Using tblite 0.8.0 with GFN1-xTB, we looked for the biaxial strain in the (001) plane at which In4As3P (Pmm2) attains a minimum optical phonon frequency of 25 cm⁻¹, accepting results within 1 cm⁻¹. Runs are available at 0, +1.2, +2.4 and +3.6 % and at no other settings.

Beginning at 0 %, we find 13 cm⁻¹. Because the first run was already at a limit of the range and came out too low, the remaining choices all fall on one side. +2.4 % was next in line and produced 22 cm⁻¹.

Following a straight line through the two most recent runs, we expect the target around +3.2 %. At +3.6 %, the nearest available setting, we obtain 26 cm⁻¹. This is within the tolerance of the target value, so the search ends here after three runs.